For Mg5ZnO6 (Cmmm), we search for the biaxial strain in the (001) plane that brings the minimum direct gap to 3.785 eV. A result within 0.010 eV counts as a match. The method is LDA, and the program is CP2K. The runs are limited to -1, -0.5, 0, +0.5 and +1 %.

The first run is at 0 %. It gives 3.864 eV. That is too high. To find out which way to go, we make a second run at -0.5 %. The result is 3.915 eV. A linear estimate from the last two runs gives about +0.77 %. The closest setting we have is +1 %. The run there gives 3.715 eV. We draw a straight line through the last two results. It meets the target at about +0.47 %. So we run at +0.5 %, the closest available setting, and get 3.789 eV. This is within the tolerance of the target, so the search ends.